## Tuning the volume per atom of VInSe4 (P2_1/c) by strain along [010] under uniaxial stress

Calculations with MACE-MPA-0 in MACE 0.3.16 were used to determine at which strain along [010] under uniaxial stress the volume per atom of VInSe4 (P2_1/c) came to 22.45 Å³, within 0.01 Å³. The calculations were restricted to the settings -1, -0.5, 0, +0.5 and +1 %, and no other values were accessible.

At −0.5 %, the first run gave 22.32 Å³. Because stretching a crystal usually gives it more volume, and the value obtained so far was too low, the appropriate next setting was 0 %. It gave 22.39 Å³. A linear estimate from the last two runs put the target at about +0.43 %, so the next run was made at the nearest available setting, +0.5 %. It gave 22.45 Å³. This met the target within the tolerance, which concluded the search.